The aim was to find the pressure that brings the density of NaCrSe2 (C2/m) to 4.87 g/cm³, within a tolerance of 0.01 g/cm³, on the basis of PBE calculations carried out in Quantum ESPRESSO. Runs can be carried out only at 0, 1, 2 and 3 GPa, with no intermediate settings.

Starting at 1 GPa, we obtain 4.69 g/cm³. So far the value is too low. It is known that pressure raises the density, and the search therefore continues with 2 GPa, for which we obtain 4.78 g/cm³. The linear estimate based on the last two runs is about 3.0 GPa, and the closest setting that can be used, 3 GPa, gives 4.87 g/cm³. The value is within the tolerance, which ends the search.